Calculations with SevenNet-0 in SevenNet 0.13.0 are used, one candidate at a time, to find which of 10 crystals with the zinc-blende structure reaches a lattice parameter a of 5.59 Å, allowing 0.07 Å.

The candidates are listed below together with their known mean atomic mass.

| candidate | mean atomic mass (u) |
|---|---|
| MgSe | 51.6 |
| CdS | 72.2 |
| TaC | 96.5 |
| InGe | 93.7 |
| InP | 72.9 |
| HgSe | 139.8 |
| SiGe | 50.4 |
| GeC | 42.3 |
| VN | 32.5 |
| AlSb | 74.4 |

Earlier results for crystals with the zinc-blende structure show that those with a higher mean atomic mass mostly have a larger lattice parameter a, and this guides the choice of candidates.

The search opens with InGe, for which the result is 6.23 Å.

To bring the result down, a crystal with a lower mean atomic mass is needed, and CdS, with a mean atomic mass of 72.2 u, gives 5.94 Å.

A straight line through the last two results puts the target at a mean atomic mass of about 46.3 u. Of the candidates left, GeC comes nearest, at 42.3 u, and gives 4.60 Å.

Since the result lies below the target, the next candidate should have a higher mean atomic mass. The crystal MgSe, with 51.6 u, gives 6.00 Å.

Following a straight line through the last two results, the target should lie at a mean atomic mass of about 48.9 u. The nearest candidate still available is SiGe, with 50.4 u, and it gives 5.60 Å.

The result lies within the allowed deviation from the target, and this crystal ends the search.